### Which share of Sn replaced by Ge gives SnO2 (rutile) the wanted density

The target is a density of 6.336 g/cm³ for SnO2 (rutile), within 0.040 g/cm³, and the setting to find is the share of Sn replaced by Ge. The runs used PBE in GPAW 26.7.0. The setup allows runs at 0, 25, 50, 75 and 100 % and at no other settings.

At 75 %, the first run gives 6.147 g/cm³. Since the result is too low and a single run shows no direction, I ran 50 % next. It gives 6.337 g/cm³. This lies within the tolerance of the target, which ends the search.